We look for a crystal with a formation energy of -1.086 eV/atom, within 0.030 eV/atom. There are 11 crystals of space group I-4 to choose from. Each candidate is calculated on its own, with PBEsol in VASP 6.6.1. Earlier calculations give the mean nearest-neighbour distance of each candidate. The table lists them.

```
candidate   mean nearest-neighbour distance (Å)
ZnHgSnSe4                                2.4974
AlGa4P5                                  2.3566
YPS4                                     2.1697
MoSnSe4                                  2.4016
Si5CN8                                   1.6461
Zn2GeSnAs4                               2.4638
Al2CuAgS4                                2.2951
BeSe4S                                   2.2683
In2CuAgTe4                               2.6449
Ca2SiGeN4                                1.9355
ZrSi2GeSe8                               2.3842
```

Earlier results for crystals of space group I-4 show a pattern. Those with a larger mean nearest-neighbour distance mostly have a higher formation energy. This guides our choice.

We start with ZnHgSnSe4. Its formation energy comes out as -0.371 eV/atom. The value is above the target. So the next crystal should have a smaller mean nearest-neighbour distance. Ca2SiGeN4 has 1.9355 Å, and it gives -1.087 eV/atom. So this crystal is the one we wanted. We stop.